Using r2SCAN in VASP, we calculate the minimum direct gap of 11 crystals that contain barium, one at a time, until we find one at 0.973 eV within 0.100 eV. For every candidate, the mean atomic mass is known in advance and listed below.

| candidate | structure | mean atomic mass (u) |
|---|---|---|
| BaSrCa2Sb2O | I4mm | 80.66 |
| BaTiO3 | I4/m | 46.64 |
| BaSr2Ti3O9 | Cmmm | 40.01 |
| BaAg2SnS4 | I222 | 75.00 |
| Ba2LaTaO6 | C2/m | 69.05 |
| BaPbO2 | P4/mmm | 94.13 |
| Ba3SrBi2O9 | P-3m1 | 70.77 |
| BaMgGe | half-Heusler | 78.09 |
| Ba2HfGeO6 | P4/mmm | 62.18 |
| BaSrHfGeO6 | F-43m | 57.21 |
| Ba2ZnB2O6 | R-3m | 41.60 |

Among crystals that contain barium, a higher mean atomic mass usually goes with a smaller minimum direct gap, according to earlier results. This helps us decide which candidate to try next.

We begin with BaSr2Ti3O9, which gives 2.453 eV.

Too high. The next candidate should have a higher mean atomic mass, so we pick BaSrHfGeO6, with 57.21 u, and get 4.999 eV.

BaSrHfGeO6 did not behave as the rule of thumb suggested: its result moved away from the target. So the mean atomic mass is not the whole story, and we keep searching. We are too high, which points to a crystal with a higher mean atomic mass. With 94.13 u, BaPbO2 fits, and it gives 0.936 eV.

This is the crystal we were looking for.